For Si3GeO8 (P2/m), the band gap depends on biaxial strain in the (010) plane. Which value gives 3.518 eV, within 0.030 eV? PBEsol calculations in GPAW 26.7.0 decide. Each run must use one of the listed settings. These are -2, -1, 0, +1 and +2 %.

The search begins at 0 %, with a result of 3.650 eV. The result is too high. One run says nothing about direction. So -1 % is tried. The result is 3.802 eV. The linear estimate from the last two runs is +0.9 %. Nearest to that is +1 %, which gives 3.513 eV. This is within the tolerance. The search ends.